We search among 13 crystals of space group Cm for one with a volume per atom of 18.67 Å³ within 0.50 Å³, computing one candidate at a time with r2SCAN+rVV10 in VASP. The following table gives the known mean atomic mass of each candidate:

| candidate | mean atomic mass (u) |
|---|---|
| Zn4Te3S | 84.55 |
| TiSn2Se3S3 | 68.71 |
| Mg2CdGeS4 | 45.24 |
| CuCNO | 26.39 |
| HfSn2Se3S3 | 83.22 |
| AlBAsN | 31.68 |
| ZrSn2Se3S3 | 73.53 |
| Nb2Sn2Se3S5 | 68.37 |
| PtSn2Se3S3 | 85.07 |
| GeSnS2 | 63.86 |
| AlSbP2 | 52.67 |
| CoNi4Pt3Si8 | 68.98 |
| WMoSe2S2 | 83.64 |

For crystals of space group Cm, earlier results link a higher mean atomic mass with a larger volume per atom in most cases. The next choice relies on this.

The search opens with CuCNO. Its volume per atom is 12.38 Å³. The result lies below the target. We move to a higher mean atomic mass and choose AlSbP2 (52.67 u), which yields 23.69 Å³. A straight line through the last two results puts the target at a mean atomic mass of about 41.01 u. Among the remaining candidates Mg2CdGeS4 comes nearest (45.24 u), and it gives 18.84 Å³. With its value inside the tolerance around the target of 18.67 Å³, this crystal completes the search after three runs.